The task is to identify, from 15 films that contain oxygen, a crystal whose ionisation energy equals 8.354 eV within 0.200 eV. I proceed candidate by candidate, calculating the ionisation energy with vdW-DF-cx in SIESTA. From earlier calculations, the mean nearest-neighbour distance of each candidate is already known. I list these values in the following table.

| candidate | crystal structure | film | mean nearest-neighbour distance (Å) |
|---|---|---|---|
| GeO2(100) | P4_32_12 | 5.0 Å | 1.7944 |
| TiO2(100) | C2/m | 17.6 Å | 1.8519 |
| Ba2SnO4(001) | I4/mmm | 6.6 Å | 2.3045 |
| Al2CuAgO4(11-20) | P-6m2 | 5.8 Å | 1.8596 |
| MgO(001) | rock salt | 6.3 Å | 2.1226 |
| Ta2O5(010) | Cmmm | 19.5 Å | 1.9292 |
| InCuO2(11-20) | R3m | 7.0 Å | 1.9836 |
| KCaCO3F(11-20) | P-6m2 | 7.7 Å | 1.7833 |
| SnO2(001) | rutile | 4.8 Å | 2.0124 |
| HfO2(100) | P4_2/nmc | 8.9 Å | 2.0536 |
| TiSiO4(010) | Cmmm | 15.7 Å | 1.8282 |
| Li2O(311) | antifluorite | 12.6 Å | 1.9172 |
| Sr2ZnCu2S2O2(100) | I4/mmm | 7.9 Å | 2.2501 |
| ZrO2(010) | P2_1/c | 10.5 Å | 2.0445 |
| ZnWO4(010) | P2/c | 17.5 Å | 1.8773 |

To choose among the candidates, I rely on a trend seen in earlier results for films that contain oxygen: where the mean nearest-neighbour distance is larger, the ionisation energy is mostly lower.

The first candidate is Li2O(311), with an ionisation energy of 4.078 eV. Too low. The next choice is therefore GeO2(100), with a smaller mean nearest-neighbour distance of 1.7944 Å. Its result is 8.428 eV. That matches the target of 8.354 eV, and the search among the crystals is complete.